Search over pressure for a target lattice parameter a of BaBr2 (Pnma)

Runs with PBEsol in VASP 6.6.1 were carried out on BaBr2 (Pnma) to find the pressure that gives a lattice parameter a of 7.971 Å, within 0.050 Å. Calculations can be carried out only at the following settings: 0, 2, 4 and 8 GPa.

A first run was made at 0 GPa, giving 8.155 Å. The value obtained so far is too high. Since pressure usually shortens the lattice parameters, the next run is made with 2 GPa, which gives 7.953 Å.

The value is accepted, since it falls within the tolerance of the target. The search ends after two runs. By interpolation between the runs, a value of exactly 7.971 Å is expected at about 1.82 GPa.